# ZnCd4Se5 (I-4m2): finding the strain along [001] under uniaxial stress that gives a target volume per atom

This section finds the strain along [001] under uniaxial stress that gives ZnCd4Se5 (I-4m2) a volume per atom of 26.704 Å³, within 0.010 Å³. All runs used Stillinger-Weber as implemented in LAMMPS. Only -0.8, 0, +0.8 and +1.6 % are available as settings for the runs.

We started at 0 %. This gives 26.618 Å³. It is known that stretching a crystal usually gives it more volume. The result so far was too low, so the next setting was +0.8 %. This gave 26.707 Å³. This lies within the tolerance, which ends the search after two runs. An interpolation between the runs places exactly 26.704 Å³ at about +0.773 %.